At what strain along [001] under uniaxial stress does the mean nearest-neighbour distance of Ti3PtSi4 (Pm) come to 2.478 Å, to within 0.001 Å? I looked for it with PBEsol, run in GPAW. The runs are limited to -4.5, -3, -1.5 and 0 %.

At 0 %, the first result is 2.466 Å. Since the first run already used a setting at the end of the range, there was nowhere to go but back. Its value had been too low. I moved to -1.5 %. That run gives 2.472 Å. A linear estimate through the last two runs points to about -3.0 %. -3 % is the nearest setting available, and it gives 2.478 Å. That is close enough to the target of 2.478 Å, and I stopped there.